We now seek, among 9 crystals of four elements, a crystal with an electronic permittivity of 7.3, allowing 0.1. The electronic permittivity is obtained with r2SCAN+D3(BJ) in the unnamed plane-wave code for one candidate after another. The geometry of each crystal comes from an earlier relaxation with r2SCAN, which is a different method from the one used here.

The table below lists the band gap of each candidate, as known from earlier calculations.

```
candidate,structure,band gap (eV)
Zn2BeSe2S,P3m1,2.534
LuTa2InO8,P2,4.201
Na3Y2ScO6,C2/m,4.912
SiGe3N4O2,P1,3.906
Mg2GeSnO6,R3,4.018
GaInTeS2,Cc,2.123
LaYAl2O6,Imm2,4.671
Al2GaInO6,Cm,3.215
Th4Se3SO4,I4mm,1.306
```

For crystals of four elements, previous results indicate that the band gap and the electronic permittivity tend to move in opposite directions, those with a larger band gap mostly having a lower electronic permittivity. We use this to pick candidates.

First we calculate LaYAl2O6, which gives 4.2.

To bring the value up, we move to a smaller band gap and take GaInTeS2, at 2.123 eV. The calculation gives 5.6.

The value falls short, so we pick Th4Se3SO4, whose band gap is smaller at 1.306 eV. It yields 7.3.

This crystal is therefore the one we were looking for.